For Ga4As3P (P-43m), the share of As replaced by Sb was varied to bring the volume per atom to 27.694 Å³, within 0.200 Å³. Each run was a PET-OMat-S calculation in UPET. Because runs were possible at 0, 33.3, 66.7 and 100 % only, the search was restricted to this set of settings.

A first run was made at 66.7 %. It gave 26.068 Å³. The value was below the target. Since one run could not show the direction, a second run was made at 100 %, which gave 27.580 Å³. This was within the tolerance of the target, so the search ended.